At which thickness of a film with (110) faces does Ba3ZnN2O (P4/mmm) have a band gap of 0.63 eV, within 0.02 eV? To find out, we run r2SCAN+SOC calculations in the unnamed code at several settings. Here the available settings are 5.7, 8.6, 11.5 and 14.4 Å, and results exist for no others.

The search opens with a run at 8.6 Å, which gives 0.78 eV. The value is above the target, but one run alone does not show the direction, so we try 14.4 Å next and obtain 0.62 eV. The search is finished after two runs, since 0.62 eV at 14.4 Å meets the target of 0.63 eV.